Which biaxial strain in the (001) plane brings the strain normal to the plane of CdGeP2 (I-42d) to −0.58 %, within 0.10 %? PBEsol calculations in CP2K give the answer. We can run at -1, -0.5, +0.5 and +1 % only.

First run at −0.5 %: 0.57 %.
The value so far is too high. Since a crystal that is stretched in a plane usually gets thinner across it, the next run uses +0.5 %, which gives −0.59 %.
With this result inside the tolerance, the search is complete.
By interpolation between runs, the value −0.58 % falls at about +0.491 %.